Using SevenNet-0 in SevenNet 0.13.0, the elastic constant C44 is calculated for candidates from a set of 10 crystals of space group P3m1 that contain oxygen, one after another, until one reaches 50 GPa within 2 GPa.

Values of the formation energy for the candidates are known from earlier calculations and are collected below.

```
candidate    formation energy (eV/atom)
LuScO3                           -3.549
LaYO3                            -3.471
ZrHfSnO6                         -2.753
MgCdCu2O4                        -1.102
GdScO3                           -3.439
Al3InC2O2                        -0.920
In2CO                            -0.103
Mg2Zn3Cd3O8                      -1.569
LuYO3                            -3.577
La2LuY3O9                        -3.495
```

For crystals of space group P3m1 that contain oxygen, earlier results show a general trend: where the formation energy is higher, the elastic constant C44 is mostly lower. This trend guides the choice.

The first candidate is La2LuY3O9, whose elastic constant C44 comes out as 59 GPa.

Because the last result is too high, the search moves to a crystal with a higher formation energy, namely GdScO3 (-3.439 eV/atom). The result is 56 GPa.

The result lies above the target, so the search turns to ZrHfSnO6, whose formation energy of -2.753 eV/atom is higher. Its calculated value is 141 GPa.

The result for ZrHfSnO6 moved away from the target, against the rule of thumb, so the formation energy is not the only factor that matters. The search continues. Since the result is above the target, a crystal with a higher formation energy is chosen next. This is In2CO, whose formation energy is -0.103 eV/atom, and its result is 36 GPa.

Because the last result is too low, the search moves to a crystal with a lower formation energy, namely Al3InC2O2 (-0.920 eV/atom). The result is 51 GPa.

That result is within the tolerance, so this is the crystal that was sought.